The aim here is to find the biaxial strain in the (100) plane for which MgGeN2 (Pna2_1) has a mean nearest-neighbour distance of 1.951 Å, to within 0.001 Å. Calculations were carried out with VASP 6.6.1 at the optB88-vdW level. Runs are available at 0, +1, +2 and +3 % and at no other settings.

We began at 0 %, which yields 1.940 Å. Because stretching a crystal usually moves its atoms apart, a result that is too low points towards +2 %. The calculation at that setting gives 1.953 Å.

The results at 0 % and +2 % enclose the target. A run at the intermediate setting +1 % gives 1.947 Å. Between the neighbouring settings +1 % and +2 % the result passes through the target of 1.951 Å, but neither setting itself comes within the tolerance. The best available result is therefore that for +2 %, 1.953 Å. On a linear interpolation, the target corresponds to about +1.7 %.